**Matching a set effective hole mass among crystals that contain silicon**

The task is to find, among 14 crystals that contain silicon, one whose effective hole mass is 0.527 mₑ within 0.050 mₑ. Calculations use rev-vdW-DF2 in VASP, one crystal at a time.

For each candidate, the band gap from earlier calculations is as follows.

| candidate | band gap (eV) |
|---|---|
| SiGeS4 (I4_1/a) | 0.9 |
| SiAs2TeO8 (Pm) | 1.6 |
| Mg2SiSnN4 (I-4) | 2.1 |
| AlSiPS (P3m1) | 0.9 |
| SiGe3O8 (C2/m) | 2.1 |
| SiGe3S8 (I-42m) | 0.9 |
| SiS2 (CdI2 type) | 1.3 |
| SiS2 (P2_1/c) | 2.9 |
| Mg2SiSnSb4 (I-4) | 0.6 |
| SiCO4 (Cmmm) | 2.1 |
| SiBr4 (P2_1/c) | 3.8 |
| Si3SnO6 (R-3) | 1.1 |
| SiH5CBrN2Cl2 (Pmm2) | 1.3 |
| ScSiTe3 (P-31m) | 0.5 |

Earlier results for crystals that contain silicon show that those with a larger band gap mostly have a larger effective hole mass. This guides the choice here. First: SiGe3O8, with an effective hole mass of 1.310 mₑ. That is too high, so a crystal with a smaller band gap is next: Si3SnO6, at 1.1 eV. It gives 0.509 mₑ. With this result the search is complete: this crystal meets 0.527 mₑ.